# Finding the pressure that gives ZrPtGe (half-Heusler) the wanted volume per atom

This memo records a search for the pressure at which ZrPtGe (half-Heusler) reaches a volume per atom of 18.48 Å³, give or take 0.06 Å³. All runs use PBEsol in Quantum ESPRESSO 7.5. The settings open to me are 0, 3, 6 and 12 GPa. Nothing in between can be run.

At 0 GPa the result is 19.18 Å³.

It is known that pressure lowers the volume per atom. The value I have is too high, so I stepped to 6 GPa on the appropriate side and obtained 18.52 Å³.

This is close enough to the target of 18.48 Å³, and the search ends after two runs.